We search 11 films that contain sodium for one with an ionisation energy of 8.2 eV, within 0.2 eV. Each candidate is calculated in turn with r2SCAN in VASP. All calculations start from structures relaxed with PBEsol.

From earlier calculations, the candidates have the following band gaps.

```
candidate,crystal structure,film,band gap (eV)
NaAlSi(100),P4/nmm,8.2 Å,0.20
Na3PS4(001),–,"14 Å, S at the surface",2.87
NaLiCl2(110),P4/mmm,5.4 Å,6.28
Na3Sb(0001),P6_3/mmc,4.7 Å,0.99
NaMgF3(100),Pnma,5.5 Å,6.72
NaGaTe2(101),I4/mcm,15.5 Å,0.92
K2Na3Cl5(001),–,"14 Å, K at the surface",5.48
Na3Ag2Cl5(001),–,"14 Å, Ag at the surface",2.27
NaSnN(11-20),P6_3mc,6.6 Å,0.91
NaF(110),rock salt,16.4 Å,5.82
Na2CdSnS4(001),I-42m,16.4 Å,0.93
```

The choice is guided by a trend seen in earlier results for films that contain sodium: a larger band gap mostly means a higher ionisation energy.

First we calculate NaLiCl2(110) and obtain 7.3 eV.

Since the value is too low, we move to NaMgF3(100), which has a larger band gap (6.72 eV). The result is 8.2 eV.

This is the crystal we were after, which ends the search after two runs.